This search looks for the biaxial strain in the (0001) plane at which the band gap of GePbB2O6 (R-3) comes to 3.279 eV, to within 0.030 eV. LDA calculations, run in Quantum ESPRESSO. Structures were relaxed beforehand with PBEsol. The grid of settings is fixed at -3, -1.5, 0, +1.5 and +3 %, so every run has to use one of these.

Starting at -3 %: 3.914 eV. Starting at an end of the range gave a value that was too high. That leaves settings on one side only. The next run uses -1.5 % and gives 3.758 eV. Straight-line estimate: +3.1 %. Next run at +3 %, the nearest available, returns 3.273 eV. That meets the target of 3.279 eV within tolerance. Search closed after three runs.